The search looked for a Fermi velocity of 5.860 ×10⁵ m/s, within 0.300 ×10⁵ m/s, among 12 crystals that contain tin. Each candidate was calculated in turn in SIESTA at the optB88-vdW level.

Below, each candidate is listed with its mean nearest-neighbour distance, taken from earlier calculations.

\begin{tabular}{lrr}
\hline
candidate & structure & mean nearest-neighbour distance (Å) \\
\hline
Ag3Sn & Cu3Au type & 3.03 \\
SnSb & I-4m2 & 3.17 \\
ZnSnN2 & P-6m2 & 2.03 \\
Ni2AuSn & Heusler & 2.69 \\
MgCuPdSn & F-43m & 2.80 \\
Ni2CuSn & Heusler & 2.60 \\
CoCuAgSn & Pmmm & 2.68 \\
HgSnBiAs & R3m & 2.75 \\
Li2AuSn & F-43m & 2.84 \\
LiMgAuSn & F-43m & 2.91 \\
Ag3Sn & Imm2 & 2.96 \\
MgAgPdSn & F-43m & 2.89 \\
\hline
\end{tabular}

In earlier results for crystals that contain tin, those with a larger mean nearest-neighbour distance tended to have a higher Fermi velocity. Candidates were chosen with this in mind.

First, MgCuPdSn was taken, giving a Fermi velocity of 10.889 ×10⁵ m/s. Since the value exceeded the target, the next candidate was Ni2CuSn, with a smaller mean nearest-neighbour distance of 2.60 Å. Its result was 6.057 ×10⁵ m/s. The search ended here, since this was the crystal that had been sought.